We require the biaxial strain in the (001) plane that brings the minimum direct gap of Mg5ZnO6 (C2/m) to 3.264 eV (tolerance 0.030 eV). Runs were made with VASP at the PBEsol level. The settings that can be calculated are -2.4, -1.2, 0, +1.2 and +2.4 %. Values in between cannot be run.

At -2.4 % the result is 3.849 eV. Because the first setting was at the edge of the range and its value was too high, the remaining settings all lie in one direction. 0 % follows and returns 3.614 eV.

On a linear estimate the target lies at roughly +3.6 %, so the next run was at +2.4 %. It gives 3.276 eV. This meets the target of 3.264 eV within tolerance. The search is complete after three runs.